Calculations with PBEsol, run in GPAW, are used to find the share of K replaced by Na that brings the refractive index at 193 nm of KHS (Pmc2_1) to 2.01, allowing 0.02 either way. The choice is limited, as the calculations can be carried out only at 0, 25, 75 and 100 %.

A first calculation at 0 % comes out at 1.81.

The search began at an extreme setting, and the result came out too low. That leaves settings on one side only. Trying 25 % next gives 1.97.

The last step went the right way but not far enough, so the next run is at 100 %, further on. It gives 2.26.

The target lies between the results at 25 % and 100 %, so the next run is at 75 %, between the two. It gives 2.02.

The result is within the tolerance, so the search finishes after four runs.